## Search among crystals of space group Pmm2 for a specified value of the Debye temperature

Which of 12 crystals of space group Pmm2 has a Debye temperature of 337.0 K, to within 20.0 K, is determined by calculating one candidate after another with PET-OMat-S in UPET.

The mean atomic mass of each candidate is already known and is listed in the following table.

| candidate | mean atomic mass (u) |
|---|---|
| Si5Sn3 | 62 |
| Al6Sb3AsP2 | 55 |
| AlGaSbN | 58 |
| Mn2FeCo | 56 |
| Ni3Ag3Sn2 | 92 |
| NbVCN | 42 |
| NiCuAuSn | 109 |
| Fe2Ni5Pt | 75 |
| Ti3Al3Ru2 | 53 |
| NbFePb2O6 | 66 |
| MnCoB4 | 26 |
| AlCu4Ag3 | 76 |

Earlier results for crystals of space group Pmm2 show that those with a higher mean atomic mass mostly have a lower Debye temperature. This was used to guide the choice of candidates.

Starting with NbFePb2O6, a value of 242.9 K is obtained. With the result below the target, Mn2FeCo is selected next for its lower mean atomic mass of 56 u. This yields 575.7 K. The straight line through the latest two results reaches the target near a mean atomic mass of 63 u. Si5Sn3, whose mean atomic mass of 62 u is the closest of the remaining candidates, is calculated next and gives 328.3 K. This is within the tolerance of the target, 337.0 K, and this crystal is therefore identified as the one sought. The search ended after three runs.